Objective: the biaxial strain in the (001) plane at which RuO2 (rutile) has a mean nearest-neighbour distance of 1.977 Å, to within 0.002 Å. Method: MACE-MPA-0 as implemented in MACE 0.3.16. Calculations are available only at the following settings: -2.4, -1.2, 0, +1.2 and +2.4 %.

The first setting, -2.4 %, yields 1.956 Å.

The result so far is too low. Given that stretching a crystal usually moves its atoms apart, 0 % is chosen next and yields 1.978 Å.

This meets the target of 1.977 Å within tolerance, and the search stops.

By interpolation, the setting for a value of exactly 1.977 Å is approximately -0.11 %.